We search for the biaxial strain in the (001) plane that brings the density of Zn2Te3O8 (C2/c) to 5.44 g/cm³ ± 0.01 g/cm³, using PBEsol in VASP. The accessible settings are limited to 0, +1, +2 and +3 %.

Starting from +2 % gives 5.51 g/cm³. The search moves to +3 %, because the value is too high and stretching a crystal usually lowers its density. The result there is 5.44 g/cm³. This meets the target within the tolerance, which ends the search.